# Search over biaxial strain in the (001) plane for a given effective hole mass of GaPSe4 (I-4)

Task: set the biaxial strain in the (001) plane so that the effective hole mass of GaPSe4 (I-4) is 0.77 mₑ, within 0.01 mₑ. Method: GLLB-SC. Program: GPAW 26.7.0. These calculations start from structures relaxed with another method, PBE. Runs are possible only at -3.6, -2.4, -1.2 and 0 %.

Start at 0 %. The run gives 0.81 mₑ. Run 1 was at an end of the available range. The value was too high. The search continues on the one remaining side. Setting -2.4 % gives 0.74 mₑ.

From the last two runs, a straight line puts the target at about -1.4 %. At -1.2 %, the closest setting, the run gives 0.77 mₑ. The target 0.77 mₑ is met within the tolerance. The search ends here.